### Selecting from films with (101) faces by ionisation energy

The search covers 12 films with (101) faces and looks for an ionisation energy of 6.19 eV ± 0.10 eV. Each candidate gets its own PBEsol calculation in VASP. From earlier calculations, the candidates have the following band gaps:

| candidate | crystal structure | film | band gap (eV) |
|---|---|---|---|
| Cs2RbIn3Te6(101) | – | 8 Å, Cs at the surface | 1.310 |
| RbK2In3Te6(101) | – | 8 Å, K at the surface | 1.364 |
| HfGeO4(101) | I4_1/a | 13.2 Å | 3.402 |
| Hf3S2O4(101) | – | 9 Å, S at the surface | 2.301 |
| Sc2BiSBrO3(101) | – | 7 Å, S at the surface | 2.905 |
| SiO2(101) | rutile | 11.3 Å | 3.794 |
| BaZn2AsP(101) | – | 8 Å, P at the surface | 0.683 |
| Sc2BiBrO4(101) | P4/mmm | 7.2 Å | 2.849 |
| CaMoO4(101) | I4_1/a | 9.5 Å | 3.669 |
| Li3Mg4CuN4(101) | – | 12 Å, Cu at the surface | 1.141 |
| SrCaF4(101) | P4/mmm | 9.7 Å | 6.480 |
| Li4WO4(101) | I4/m | 5.8 Å | 1.374 |

Among films with (101) faces, earlier results show that a larger band gap mostly goes with a higher ionisation energy. This guides the choice. We start with Sc2BiBrO4(101). Its ionisation energy comes out as 5.46 eV. The result falls short of the target. We move to a larger band gap and pick CaMoO4(101) (3.669 eV), which gives 6.18 eV. That is within the tolerance, so this crystal is the one sought. The search stops here.